Share of Ga replaced by In as a means of setting the mean nearest-neighbour distance of GaAs (zinc blende)

At which share of Ga replaced by In does the mean nearest-neighbour distance of GaAs (zinc blende) reach 2.4898 Å, within 0.0100 Å? This was determined by PBE calculations in CP2K. Only the following settings can be computed: 0, 25, 50, 75 and 100 %.

The value obtained at 50 %, the starting point, is 2.5619 Å. As the value exceeds the target and the direction is not yet known, the next run is placed at 100 %. It gives 2.6871 Å.

According to a straight line through the last two values, the target should be met at roughly 21 %. The run at 25 %, the nearest setting available, gives 2.5323 Å. Fitting a straight line to the two most recent points suggests about 4 %. The closest setting that can be used is 0 %, where the result is 2.4956 Å. The tolerance is satisfied with this run, which concludes the search after four runs.

The following table gives all runs described above, in the order in which they were made.

| share replaced (%) | mean nearest-neighbour distance (Å) |
|---|---|
| 50 | 2.5619 |
| 100 | 2.6871 |
| 25 | 2.5323 |
| 0 | 2.4956 |